### Search among crystals that contain strontium for a given effective hole mass

This search looks for an effective hole mass of 0.80 mₑ, within 0.10 mₑ, among 11 crystals that contain strontium. Each candidate is calculated in turn, using GLLB-SC in GPAW. The crystal structures were relaxed with PBE before these calculations. Earlier calculations give the minimum direct gap of every candidate. The values are listed below.

| candidate | structure | minimum direct gap (eV) |
|---|---|---|
| BaSrMg4As4 | P-3m1 | 2.80 |
| BaSr3F8 | Pm-3m | 12.31 |
| BaSrMg4Sb4 | P-3m1 | 2.53 |
| Sr3SiSe | P3m1 | 1.79 |
| BaSrMg4P4 | P-3m1 | 2.99 |
| Sr2IBrCl2 | R3m | 7.68 |
| Na2SrSnO4 | P-6m2 | 2.46 |
| BaSrMg4Bi4 | P-3m1 | 1.32 |
| Sr3CdF8 | Pm-3m | 8.93 |
| Ba3SrO4 | Pm-3m | 4.89 |
| SrPbPI | Pmm2 | 1.86 |

The search relies on a rule for crystals that contain strontium. From earlier results, those with a larger minimum direct gap mostly show a larger effective hole mass.

We start with Na2SrSnO4. It gives 2.91 mₑ. This is too high. So a crystal with a smaller minimum direct gap is next: BaSrMg4Bi4, with 1.32 eV. It gives 0.16 mₑ. The last two results give a linear estimate: a minimum direct gap of about 1.59 eV. Of the candidates left, Sr3SiSe is closest, at 1.79 eV. It gives 0.76 mₑ. This is the one that was looked for. The search stops after three runs.